## Tuning the density of GaAlAs2 (P-4m2) by varying the biaxial strain in the (001) plane

For GaAlAs2 (P-4m2), the biaxial strain in the (001) plane was varied to bring the density to 4.561 g/cm³, within 0.004 g/cm³. Each run was an rSCAN calculation in VASP 6.6.1. For this question, the available settings were -1.5, -1, -0.5 and 0 %, and each run used one of these values.

A first run was made at 0 %. It gave 4.481 g/cm³. At this point the value was too low. From physics, stretching a crystal usually lowers its density. Following this, −0.5 % was run next and gave 4.506 g/cm³.

From a straight line through the two most recent runs, the target lay at about −1.60 %. The next run was made at −1.5 %, the nearest available setting, and gave 4.562 g/cm³. Since this lay within the tolerance, no further runs were needed, and three runs had been made in total.